The question here is which pressure brings the lattice parameter a of AlGaBN3 (P3m1) to 2.9543 Å, within 0.0030 Å. We answer it with PET-MAD-S 1.6 calculations in UPET 0.3.1. Only 0, 3, 6, 9 and 12 GPa are available as settings for the runs.

At 0 GPa, the first calculation comes out at 2.9677 Å. The value so far is too high. Since pressure usually shortens the lattice parameters, the next setting to try is 6 GPa, which gives 2.9404 Å.

A linear estimate from the last two runs points to about 2.9 GPa. The nearest setting we can use is 3 GPa, and it gives 2.9536 Å. That is close enough, and the search ends.